Goal: find the biaxial strain in the (001) plane at which the minimum direct gap of SiGeO4 (I4_1md) reaches 2.90 eV, within 0.01 eV. We run PBEsol calculations in VASP. The setup allows runs at -1, -0.5, 0, +0.5 and +1 % and at no other settings.

The run at 0 % gives 3.01 eV. Too high so far, and the direction is unclear from a single run. We add a run at −0.5 %: 3.07 eV. We fit a straight line to the last two runs, which hits the target near +0.92 %. The run at +1 %, closest to that, gives 2.90 eV. This meets the target of 2.90 eV, so no further runs are needed.